In this part I wanted to find out at which biaxial strain in the (0001) plane the minimum optical phonon frequency of Al2O3 (R-3c) reaches 301 cm⁻¹, within 1 cm⁻¹. To answer this I ran calculations with PBEsol in Quantum ESPRESSO. The settings available to me were -0.8, 0, +0.8 and +1.6 %, and no others.

I started at 0 % and got 297 cm⁻¹. The first result was too low. To see which direction would bring it up, I also calculated at +1.6 % and got 288 cm⁻¹. From a linear estimate based on the last two runs, the target should be at about -0.71 %. I ran the closest available setting, -0.8 %, and got 301 cm⁻¹. The run at -0.8 % gave 301 cm⁻¹, which is close enough to 301 cm⁻¹. In total I needed three runs.

The runs I made, listed in the same order as I did them, are shown in this table.

```
strain (%)  min. optical phonon at Γ (cm⁻¹)
0                                       297
1.6                                     288
-0.8                                    301
```